The question addressed here is which strain along [010] under uniaxial stress gives Zr2HfNb2N5 (Cm) a volume per atom of 11.541 Å³, with a tolerance of 0.010 Å³. The answer is obtained from PET-MAD-S 1.6 calculations in UPET. Calculations are available only at the following settings: -3, -1.5, 0, +1.5 and +3 %.

The search begins at 0 %, where the result is 11.612 Å³. The present value is too high. As stretching a crystal usually gives it more volume, the appropriate next setting is -3 %. The calculation at this setting gives 11.476 Å³. The straight line through the two latest results crosses the target at about -1.6 %. Accordingly, the next run is made at -1.5 %, the closest available setting. It gives 11.544 Å³. This value agrees with the target of 11.541 Å³ within the tolerance, so no further run is required.